At which biaxial strain in the (001) plane the mean nearest-neighbour distance of Mn3CoNi4 (Cmmm) comes to 2.5250 Å, within 0.0020 Å, is settled here by calculations with PET-OMat-S in UPET 0.3.1. Within this work, runs are possible at -1.6, -0.8, 0, +0.8 and +1.6 % and at no other settings.

At 0 %, the first run yields 2.5056 Å. It is known that stretching a crystal usually moves its atoms apart. With the present value too low, the next run therefore uses +0.8 %, which yields 2.5148 Å. The last two runs, joined by a straight line, place the target at about +1.69 %. At +1.6 %, the nearest setting to that, the result is 2.5240 Å. The tolerance is satisfied at this point, which concludes the search.